Our goal is a formation energy of -1.00 eV/atom, within 0.04 eV/atom, among 10 crystals that contain copper. We compute the formation energy of one candidate after another with PBE in GPAW. The table lists the mean nearest-neighbour distance of every candidate, taken from earlier calculations.

```json
[
  {"candidate": "Al5CuW2", "structure": "P4/mmm", "mean nearest-neighbour distance (Å)": 2.6786},
  {"candidate": "GaCuSe2", "structure": "I-42d", "mean nearest-neighbour distance (Å)": 2.4464},
  {"candidate": "LiTi4CuS8", "structure": "F-43m", "mean nearest-neighbour distance (Å)": 2.3406},
  {"candidate": "CuPbOF", "structure": "P4/nmm", "mean nearest-neighbour distance (Å)": 2.3423},
  {"candidate": "CuGe3Te4", "structure": "Cmmm", "mean nearest-neighbour distance (Å)": 2.8875},
  {"candidate": "GaCuAsF", "structure": "I2_12_12_1", "mean nearest-neighbour distance (Å)": 2.1556},
  {"candidate": "MnZn2Cu", "structure": "P4/mmm", "mean nearest-neighbour distance (Å)": 2.6232},
  {"candidate": "CuAgSn2", "structure": "P-3m1", "mean nearest-neighbour distance (Å)": 2.7242},
  {"candidate": "Ni5CuBi2", "structure": "Amm2", "mean nearest-neighbour distance (Å)": 2.5663},
  {"candidate": "Co2Cu", "structure": "CdI2 type", "mean nearest-neighbour distance (Å)": 2.4561}
]
```

Earlier results for crystals that contain copper show that those with a larger mean nearest-neighbour distance mostly have a higher formation energy. We use this to guide the choice.

1. The first candidate is GaCuSe2. It gives -0.49 eV/atom.
2. Since the value lies above the target, we move to a smaller mean nearest-neighbour distance and take LiTi4CuS8, at 2.3406 Å. It yields -1.27 eV/atom.
3. Joining the last two results with a straight line, we expect the target near a mean nearest-neighbour distance of 2.3772 Å. The nearest candidate left is CuPbOF, with 2.3423 Å. It yields -0.99 eV/atom.

CuPbOF gives -0.99 eV/atom, which meets the target of -1.00 eV/atom.